This section searches 11 crystals that contain germanium for one whose phonon-limited resistivity at 300 K equals 15.41 μΩ cm, allowing a deviation of 1.00 μΩ cm. Each candidate is calculated separately in the unnamed code with PBEsol.

The following table lists the Fermi velocity of the candidates, taken from earlier calculations.

| candidate | structure | mean Fermi velocity (×10⁵ m/s) |
|---|---|---|
| La2SiGe | Amm2 | 3.07 |
| TaSiGe | I4mm | 7.89 |
| CaGe2 | R-3m | 4.57 |
| ZrTaGe2 | R-3m | 4.51 |
| CuAgGe2 | P-3m1 | 9.18 |
| Ru2SiGe | Heusler | 8.95 |
| TiNbSiGe | Cmm2 | 4.09 |
| TiWGe | I4mm | 3.45 |
| MoGe | WC type | 4.14 |
| Mo2GeC | P-6m2 | 4.42 |
| WSiGe | I4mm | 5.03 |

In selecting candidates, use is made of the observation, based on earlier results for crystals that contain germanium, that a higher Fermi velocity is mostly associated with a lower phonon-limited resistivity at 300 K.

For ZrTaGe2, the first crystal considered, the phonon-limited resistivity at 300 K comes out as 45.95 μΩ cm. Since the result exceeds the target, the next candidate is chosen with a higher Fermi velocity. This is Ru2SiGe, with a Fermi velocity of 8.95 ×10⁵ m/s, and its calculation yields 4.50 μΩ cm. The straight line defined by the last two results reaches the target at a Fermi velocity of approximately 7.78 ×10⁵ m/s. The next calculation is therefore made for TaSiGe, whose Fermi velocity of 7.89 ×10⁵ m/s is closest, and gives 10.00 μΩ cm. Since the result falls short of the target, the next candidate is chosen with a lower Fermi velocity. This is WSiGe, with a Fermi velocity of 5.03 ×10⁵ m/s, and its calculation yields 15.36 μΩ cm. The deviation from the target lies within the tolerance. This crystal is accordingly the one sought, found after four runs.